# Cs2O (R-3m) and share of Cs replaced by Rb: a step-by-step search for a wanted lattice parameter c

The task is to find the share of Cs replaced by Rb at which Cs2O (R-3m) has a lattice parameter c of 18.095 Å, give or take 0.100 Å. We use PBEsol in GPAW 26.7.0 and try one setting after another. Only 0, 25, 62.5 and 87.5 % are available as settings for the runs, and any answer must be chosen from among them.

At 62.5 %, the starting point of the search, the result is 19.715 Å.

That lies above the target, and one run alone cannot tell us the direction. A second run at 87.5 % gives 18.125 Å. That result is close enough to the target, 18.095 Å, and the search ends after two runs.